### Search over biaxial strain in the (0001) plane for the target density of Sc2AlInO6 (R3)

The goal is the biaxial strain in the (0001) plane that brings the density of Sc2AlInO6 (R3) to 4.907 g/cm³, with a tolerance of 0.004 g/cm³. The runs use PBEsol in SIESTA 5.4.2. Our setup supports runs at 0, +0.5, +1 and +1.5 % only.

At +1.5 %, the first calculation yields 4.851 g/cm³.

The value so far is too low. Since stretching a crystal usually lowers its density, the search moves to +0.5 %, which gives 4.905 g/cm³. This value falls within the tolerance, and the search concludes.